A wanted estimated Vickers hardness sought among crystals that contain aluminium

Which of 10 crystals that contain aluminium has an estimated Vickers hardness of 10 GPa, within 1 GPa, is determined with PET-OMat-S in UPET 0.3.1, the estimated Vickers hardness being calculated for one candidate at a time.

For each candidate, the mean nearest-neighbour distance from earlier calculations is shown in the table.

```json
[
  {"candidate": "Al5GaAs3P3", "structure": "P3m1", "mean nearest-neighbour distance (Å)": 2.4137},
  {"candidate": "Al5InAs4P2", "structure": "Pmm2", "mean nearest-neighbour distance (Å)": 2.4580},
  {"candidate": "Al4GaB7N12", "structure": "P3m1", "mean nearest-neighbour distance (Å)": 1.6266},
  {"candidate": "Al5GaP2N4", "structure": "P31m", "mean nearest-neighbour distance (Å)": 1.9847},
  {"candidate": "Al3AsPN", "structure": "Imm2", "mean nearest-neighbour distance (Å)": 2.1983},
  {"candidate": "Al6AsP5", "structure": "C222", "mean nearest-neighbour distance (Å)": 2.3931},
  {"candidate": "AlIn5As3N3", "structure": "P3m1", "mean nearest-neighbour distance (Å)": 2.3207},
  {"candidate": "AlGaPN", "structure": "Pmc2_1", "mean nearest-neighbour distance (Å)": 2.0686},
  {"candidate": "AlInAs2", "structure": "R3m", "mean nearest-neighbour distance (Å)": 2.5282},
  {"candidate": "Al3Ga3Sb4As2", "structure": "Cm", "mean nearest-neighbour distance (Å)": 2.5619}
]
```

It is known from earlier results for crystals that contain aluminium that the estimated Vickers hardness is mostly lower when the mean nearest-neighbour distance is larger. The search is directed accordingly. The first candidate is Al5GaP2N4, for which an estimated Vickers hardness of 12 GPa is obtained. As the value is too high, AlGaPN is calculated next, its mean nearest-neighbour distance being larger at 2.0686 Å. The result is 10 GPa. The crystal sought is thus found after two runs.